For WTeO6 (P6/mmm), the biaxial strain in the (11-20) plane giving a volume per atom of 14.640 Å³ within 0.040 Å³ is located with r2SCAN calculations in VASP 6.6.1. The accessible settings are limited to -1.2, 0, +1.2 and +2.4 %.

Starting at +2.4 %, the result is 15.219 Å³. 0 % is chosen next because the value is too high and stretching a crystal usually gives it more volume. It gives 14.615 Å³.

This is within tolerance of the target, and the search ends. Interpolation between the runs places exactly 14.640 Å³ at about +0.10 %.